Calculations with PBEsol in VASP 6.6.1 serve to find the biaxial strain in the (11-20) plane at which the density of AlGaIn2O6 (R3) equals 6.367 g/cm³ within 0.005 g/cm³. Runs could be performed at 0, +0.5, +1 and +1.5 % and at no other settings.

A first calculation at 0 % gives 6.441 g/cm³. It is known that stretching a crystal usually lowers its density. As the current value is too high, the next run uses +1 % and gives 6.367 g/cm³. This is close enough to the target, and two runs suffice.